Calculations with MACE-MPA-0, carried out in MACE for one candidate after another, are used to find which of 16 crystals of space group Cmc2_1 has a volume per atom of 9.8 Å³ within 0.9 Å³.

The following table gives the mean atomic mass, known already, for all candidates.

| candidate | mean atomic mass (u) |
|---|---|
| LaTaSe4 | 106.0 |
| GePbO2 | 78.0 |
| Hf3N2O3 | 76.4 |
| Li2PbO3 | 44.8 |
| La2ZrTiO7 | 48.1 |
| Ge3N2O3 | 36.7 |
| Zn2CdTe3 | 104.3 |
| TaTlO4 | 74.9 |
| Cs2Te3 | 129.7 |
| LiSi2N3 | 17.5 |
| ZnGeO2 | 42.5 |
| NbAlO4 | 30.6 |
| GaB2As3 | 52.7 |
| Ti2SN2 | 31.2 |
| K3SbS4 | 45.9 |
| Si3N2O3 | 20.0 |

In the search that follows, one guide is the trend seen earlier for crystals of space group Cmc2_1: where the mean atomic mass is higher, the volume per atom is mostly larger as well.

Calculated first, LaTaSe4 has a volume per atom of 26.9 Å³. With the last value too high, GaB2As3 is taken next, as its mean atomic mass (52.7 u) is lower. The calculation yields 16.6 Å³. According to a straight line through the two most recent results, the target corresponds to a mean atomic mass of about 17.5 u. Of the crystals not yet calculated, LiSi2N3, with 17.5 u, lies nearest, and it gives 9.9 Å³. With this result inside the tolerance, the search among the crystals stops here.